### Determination of the share of Cd replaced by Mg that yields a prescribed lattice parameter a in CdS (zinc blende)

Calculations with r2SCAN in the unnamed code are used to find the share of Cd replaced by Mg for which CdS (zinc blende) attains a lattice parameter a of 5.734 Å, to within 0.010 Å. The settings considered here are restricted to 0, 16.7, 66.7, 83.3 and 100 %.

At 0 %, a value of 5.878 Å is obtained. Since the result at the outermost setting already exceeded the target, only settings on one side were left. The calculation was then repeated with 66.7 %, which gave 5.731 Å. With this value, the target of 5.734 Å is met within the tolerance, so the search was ended after two runs. Exactly 5.734 Å is estimated, by interpolation between the runs, to lie at about 65.3 %.